We want the biaxial strain in the (0001) plane at which MgH2O2 (P-3m1) has an elastic constant C12 of 46 GPa, to within 1 GPa. The runs use PBE+D3(BJ) in Quantum ESPRESSO. The available settings are 0, +1, +2 and +3 %. There are no runs at any other setting.

First run, at +1 %: 41 GPa.

+3 % next, since the result is too low and a single run shows no direction. It gives 32 GPa.

On a straight line through the last two results, the target sits at about −0.1 %. At 0 %, the nearest setting, we get 46 GPa.

At 0 % the result is 46 GPa, within the tolerance. Done after three runs.